Which of 13 crystals of space group P-62m has an elastic constant C11 of 266.81 GPa, within 10.00 GPa? The elastic constant C11 is calculated with MACE-MPA-0 in MACE, one candidate at a time. Each candidate's mean nearest-neighbour distance is known from earlier work of this kind and is shown in the following table.

| candidate | mean nearest-neighbour distance (Å) |
|---|---|
| HfFeB | 2.32 |
| Mn3Co3Sb2As | 2.46 |
| Mg10CdPb | 3.15 |
| Ti6SiGe2 | 2.59 |
| PdWGe | 2.53 |
| Ni6BAs2 | 2.23 |
| InAg5 | 2.97 |
| AlFe6Ge2 | 2.46 |
| Pd6Si2Ge | 2.49 |
| FeMoB | 2.23 |
| ZrPdSi | 2.62 |
| ZrTi5O6 | 2.07 |
| Hf3Sb2S3 | 2.63 |

The choice of candidates is guided by a trend seen in earlier results for crystals of space group P-62m, in which a larger mean nearest-neighbour distance is mostly accompanied by a lower elastic constant C11.

Calculated first, PdWGe has an elastic constant C11 of 327.44 GPa.

The result exceeds the target, and the search turns to a larger mean nearest-neighbour distance. The choice is Hf3Sb2S3, at 2.63 Å, which yields 141.89 GPa.

Linear estimation gives a mean nearest-neighbour distance of about 2.56 Å for the target. Among the candidates left, Ti6SiGe2 lies nearest at 2.59 Å, and its result is 265.21 GPa.

This crystal is therefore the one sought, and the search ends here.